### Finding the share of Ge replaced by Si that gives Ge2N2O (Cmc2_1) a desired lattice parameter b

This section seeks the share of Ge replaced by Si at which Ge2N2O (Cmc2_1) attains a lattice parameter b of 5.695 Å, to within 0.010 Å, using MACE-MPA-0+D3(BJ) as implemented in MACE. Calculations are available only at 0, 25, 50, 75 and 100 %, so the answer can be given only in terms of these settings.

At 0 %, the initial run produces 5.739 Å. With the first run at one end of the range producing a value that was too high, only settings lying on one side were left to examine. Of these, 50 % came next, and the result was 5.635 Å.

Drawing a straight line through the two most recent runs places the target at roughly 21 %, so the next run is made at the nearest available setting, 25 %, and gives 5.698 Å. This lies within the tolerance of the target, and the search therefore ends here.